# Ti3V2Si3 (P6_3/mcm): adjusting share of V replaced by W to reach a set Debye temperature

We looked for the share of V replaced by W at which Ti3V2Si3 (P6_3/mcm) has a Debye temperature of 540.83 K, to within 5.00 K, using PET-MAD-S 1.6 in UPET. Calculations could be set up at 25, 50, 75 and 100 % and at no other settings.

A first run was made at 25 % and gave 581.86 K. After the first run at the end of the range gave too high a value, the only settings left were on one side of it. We ran 75 % next. The result was 505.17 K. Following a straight line through the last two points, the target should be reached near 52 %. We used 50 %, the nearest available setting, and obtained 541.27 K. This was within the tolerance, so the search ended after three runs.